Which pressure brings the density of La2TiPbO6 (R-3) to 7.079 g/cm³, give or take 0.020 g/cm³? The answer comes from PBE calculations in CP2K. The data set covers 0, 1.5, 3 and 4.5 GPa and no intermediate settings.

The first run, at 0 GPa, gives 6.768 g/cm³. It is known that pressure raises the density. With the current value too low, the next setting is 1.5 GPa, and it gives 6.877 g/cm³. A linear estimate from the previous two runs gives about 4.3 GPa. Next comes 4.5 GPa, the nearest available setting, with 7.075 g/cm³. Since this lies within the tolerance of the target, no further runs are needed.

Below is a record of each run described so far, listed in the order in which it was carried out.

```json
[
  {"pressure (GPa)": 0, "density (g/cm³)": 6.768},
  {"pressure (GPa)": 1.5, "density (g/cm³)": 6.877},
  {"pressure (GPa)": 4.5, "density (g/cm³)": 7.075}
]
```